Target: a minimum direct gap of 0.736 eV for AlGaInN3 (P3m1), give or take 0.005 eV. The setting to find is the biaxial strain in the (0001) plane. Calculations are done with PBE in GPAW 26.7.0. The available settings are -1.5, -0.75, 0, +0.75 and +1.5 %. There are no runs at any other setting.

Starting point: 0 %, which gives 0.697 eV. +0.75 % next, since the result is too low and a single run shows no direction. It gives 0.719 eV. Draw a straight line through the last two points: it hits the target near +1.33 %. We take +1.5 %, the closest setting, and get 0.733 eV. This lies within the tolerance of the target, and the search is done.